### Screening crystals that contain germanium by formation energy

Goal: find which of 12 crystals that contain germanium has a formation energy of -1.48 eV/atom, within 0.10 eV/atom. We calculate the formation energy one candidate at a time with PBE in VASP. Earlier calculations give the mean nearest-neighbour distance for all candidates, collected in this table.

```
candidate   structure  mean nearest-neighbour distance (Å)
GeSn3O8           R-3                                 2.00
GdV2Ge2        I4/mmm                                 2.64
TiZn2GeO6          R3                                 1.92
GeSnTe2          R-3m                                 3.07
FePtGe2          P2_1                                 2.45
Si2Ge3Pb       C222_1                                 2.48
Pt6SiGe3         C2/m                                 2.58
ZrHfGe2O8        C2/m                                 1.96
Ni3IrGe4       P2_1/m                                 2.39
HfCoSi2Ge2        R3m                                 2.41
RbNaGeF6         P3m1                                 2.00
Ge7Sn            P3m1                                 2.51
```

In earlier results for crystals that contain germanium, those with a larger mean nearest-neighbour distance mostly showed a higher formation energy. So we lean on the mean nearest-neighbour distance when choosing. Starting with Ge7Sn: 0.04 eV/atom. Since the value exceeds the target, the next candidate is GeSn3O8, whose mean nearest-neighbour distance is smaller at 2.00 Å. Its result is -1.50 eV/atom. So this crystal is the one the search was after. Done after two runs.